Aim of this series: pick out, from 15 crystals that contain scandium, a crystal with a density of states near the Fermi level of 0.559 states/eV per atom within 0.050 states/eV per atom, calculating one candidate at a time with PBE in CP2K. Known beforehand, the mean atomic mass of each candidate is listed below.

\begin{tabular}{lrr}
\hline
candidate & structure & mean atomic mass (u) \\
\hline
ScTaMo2 & P2/m & 104.45 \\
ScP & rock salt & 37.97 \\
LaScSi & I4/mmm & 70.65 \\
ScHfH4 & R-3m & 37.91 \\
ScCo3B2 & P6/mmm & 40.56 \\
MgSc2V2Cd & Cmmm & 54.75 \\
Li2ScTa & Pmm2 & 59.95 \\
ScAlAs2 & R-3m & 55.45 \\
ScTiInC & P-6m2 & 54.91 \\
ScGaInSb3 & I4mm & 99.13 \\
LaScGe & I4/mmm & 85.50 \\
RbScRu2O6 & P4/mmm & 42.86 \\
ScCu & CsCl type & 54.25 \\
La2Sc2SiSn & I4mm & 85.75 \\
ScFeAu2O4 & P-3m1 & 69.84 \\
\hline
\end{tabular}

The next candidate was chosen using earlier results for crystals that contain scandium, in which a higher mean atomic mass mostly came with a higher density of states near the Fermi level.

A first calculation on LaScSi gave a density of states near the Fermi level of 1.280 states/eV per atom.

Too high, so a crystal with a lower mean atomic mass was taken next: ScHfH4 (mean atomic mass 37.91 u). It gave 0.220 states/eV per atom.

Fitting a straight line to the last two results pointed to a mean atomic mass of about 48.38 u. Next was RbScRu2O6, with 42.86 u, the nearest available. Result: 0.584 states/eV per atom.

Its result lay within the tolerance, so this was the crystal looked for. The search ended after three runs.